Finding a target minimum direct gap within crystals of space group Cm that contain phosphorus

One candidate at a time, LDA calculations in GPAW give the minimum direct gap of 12 crystals of space group Cm that contain phosphorus until one reaches 1.49 eV, within 0.05 eV. Structures come from an earlier relaxation with PBEsol.

Each candidate comes with a known mean atomic mass, as follows:

```
candidate	mean atomic mass (u)
AlGa2P3	43.2
Au5PS4Cl2	101.2
Al3In3As5P	69.2
Al4Ga3As5P2	53.8
Al7Ga2As6P3	48.4
Ga5Sb2AsP2	72.9
SnPI	92.2
AlIn5As2P4	72.9
Al2GaAsP2	43.4
AlGa4BP6	41.9
AlIn4As2P3	72.9
Ga4SbP3	61.7
```

Among crystals of space group Cm that contain phosphorus, those with a higher mean atomic mass mostly have a smaller minimum direct gap, according to earlier results. The choice follows that.

AlIn4As2P3 comes first, with a minimum direct gap of 0.46 eV.

The last result is below the target, so the search moves to a lower mean atomic mass. AlGa2P3, with 43.2 u, gives 1.44 eV.

At 1.44 eV, AlGa2P3 is close enough to 1.49 eV. This took two runs in all.